Goal of this search: a volume per atom of 11.217 Å³ for GeSnO4 (Cmmm), with a tolerance of 0.020 Å³. The setting varied is biaxial strain in the (001) plane. Calculations use PBEsol in GPAW 26.7.0. For this search, the available settings are 0, +1, +2 and +3 %. Values in between cannot be calculated.

At +1 %, the first run gives 10.921 Å³. Our value is too low. Because stretching a crystal usually gives it more volume, the search moves toward +3 %. That run gives 11.223 Å³. Close enough. The target of 11.217 Å³ is reached, and the search ends after two runs.